# Reaching a target elastic constant C12 for TaNbN2 (P321) by varying the share of Nb replaced by V

We look for the share of Nb replaced by V that brings the elastic constant C12 of TaNbN2 (P321) to 226.3 GPa, with a tolerance of 0.6 GPa. The calculations use PET-OMAD-S as implemented in UPET. We can run calculations at 0, 33.3, 66.7 and 100 %, and at no other settings.

A first calculation at 100 % yields 227.9 GPa. Next came 66.7 %, which gave 226.4 GPa. It was chosen because the first run, made at the outermost setting, had produced a value that was too high, leaving only the settings on one side. This is close enough to the target of 226.3 GPa, within the tolerance, and the search ends after two runs.